SnTe (rock salt): the pressure that gives a density of 7.33 g/cm³ within 0.04 g/cm³ is sought. Each run uses PBEsol in Quantum ESPRESSO 7.5. The grid of settings is fixed at 0, 1.5, 3 and 6 GPa, so every run has to use one of these.

The first calculation, at 1.5 GPa, returns 6.83 g/cm³. Current result: too low. Because pressure raises the density, 6 GPa is the setting to try next. The run gives 7.32 g/cm³. This result is close enough to 7.33 g/cm³, and the search ends.